The task is to find, among 13 crystals of space group P-6m2, one whose Fermi velocity is 4.924 ×10⁵ m/s within 0.200 ×10⁵ m/s. The Fermi velocity comes from r2SCAN calculations in VASP, run for one candidate at a time. The crystal structures were relaxed with PBEsol beforehand, and these calculations use those geometries.

For each candidate the mean atomic mass is already available, as listed here.

| candidate | mean atomic mass (u) |
|---|---|
| ZnFeO2 | 38.31 |
| Ti2SiC | 33.96 |
| InBiS2 | 96.98 |
| Co2AsP | 55.94 |
| Sc2V | 46.95 |
| Ag2AuSn | 132.85 |
| HfTaN2 | 96.86 |
| Co2SbP | 67.65 |
| VWN2 | 65.70 |
| TaWN2 | 98.20 |
| Co2BiP | 89.45 |
| HfNbCN | 74.35 |
| InPS2 | 52.48 |

For crystals of space group P-6m2, earlier results link a higher mean atomic mass to a higher Fermi velocity in most cases. This is used to pick the next candidate.

I started with Ti2SiC and got a Fermi velocity of 4.503 ×10⁵ m/s. Too low. The next candidate is Sc2V, whose mean atomic mass is higher at 46.95 u, and it gives 3.349 ×10⁵ m/s. Sc2V broke the rule of thumb and moved the result away from the target, so more than the mean atomic mass is involved. The search continues. Since the value falls short, a candidate with a higher mean atomic mass comes next. That is Co2SbP (67.65 u), which gives 4.806 ×10⁵ m/s. With this result inside the tolerance, the search is complete after three runs.